At which biaxial strain in the (010) plane does ScAlIn2O6 (Cm) reach a band gap of 2.65 eV, within 0.02 eV? We answer that by running LDA calculations in SIESTA. Keep in mind that the choices are -2, -1, 0, +1 and +2 %. We can't do a run at any other setting.

At +1 %, the result is 2.35 eV. The value is below the target, but one run doesn't tell us which way to move. At +2 % we get 2.22 eV. A straight line through the last two runs hits the target at about -1.3 %. The nearest setting we can use is -1 %, which gives 2.59 eV. We're getting closer, but we need to go further. At -2 % we get 2.66 eV. That's within the tolerance of the target, so we can stop here.